Screening of crystals that contain tin for a target maximum zone-centre phonon frequency without LO shift

Among 9 crystals that contain tin, a crystal with a maximum zone-centre phonon frequency without LO shift of 538.64 cm⁻¹, within 20.00 cm⁻¹, was sought. The maximum zone-centre phonon frequency without LO shift was calculated for one candidate at a time with PBE in VASP 6.6.1. Earlier calculations give the following values of the mean nearest-neighbour distance for the candidates.

| candidate | structure | mean nearest-neighbour distance (Å) |
|---|---|---|
| ZnCdSn2Sb4 | I-4 | 2.755 |
| SnPbSeS | Pmm2 | 2.892 |
| Mg3SnO4 | Cmmm | 2.189 |
| SnPb2SeS2 | Cm | 2.878 |
| SnPb3O | Pm-3m | 2.756 |
| ZrGe2Sn | P-4m2 | 2.686 |
| Na2InSn | P6_3/mmc | 3.155 |
| SrSnO3 | Imma | 2.173 |
| ZrSnO4 | I4_1/amd | 1.988 |

Among crystals that contain tin, a larger mean nearest-neighbour distance has mostly gone with a lower maximum zone-centre phonon frequency without LO shift in earlier results, and the selection was made accordingly.

The search starts with SnPb3O, which gives 64.02 cm⁻¹. To raise the result, a candidate with a smaller mean nearest-neighbour distance was selected: ZrSnO4, with 1.988 Å. It gives 798.23 cm⁻¹. From a straight line through the previous two results, the target corresponds to a mean nearest-neighbour distance of about 2.260 Å. Mg3SnO4, at 2.189 Å, is nearest among those left. Its result is 536.11 cm⁻¹. This crystal meets the criterion, and the search stops here.